We want the volume per atom of Ga4Se3S (Cm) at 26.24 Å³, within 0.20 Å³, and need the share of Se replaced by Te that gets us there. Method: rVV10, program: the unnamed code. The available settings are limited to 0, 33.3, 66.7 and 100 %, and the answer must be sought among these.

Starting point 0 %, result 24.81 Å³.

First run was at the edge of the available settings, and the value fell short. That leaves only settings on one side to try. Running 66.7 % next: 27.86 Å³.

Drawing a straight line through the last two points puts the target near 31 %. So next is 33.3 %: 26.30 Å³.

That is within the tolerance, so the search stops here after three runs.

The table below collects the runs above, oldest first.

```json
[
  {"share replaced (%)": 0, "volume per atom (Å³)": 24.81},
  {"share replaced (%)": 66.7, "volume per atom (Å³)": 27.86},
  {"share replaced (%)": 33.3, "volume per atom (Å³)": 26.30}
]
```